## Reaching a target density in TlPbI3 (Cmcm) through the biaxial strain in the (001) plane

The question is at which biaxial strain in the (001) plane the density of TlPbI3 (Cmcm) reaches 6.15 g/cm³, within 0.01 g/cm³. I answered it with PET-MAD-S 1.6 calculations in UPET. The set of possible settings is fixed: 0, +1.2, +2.4 and +3.6 %.

A first calculation at 0 % returns 6.23 g/cm³. So far the value is too high. The next setting follows from the fact that stretching a crystal usually lowers its density, which points to +1.2 %. Its result is 6.15 g/cm³. This is close enough to 6.15 g/cm³, and the search ends after two runs.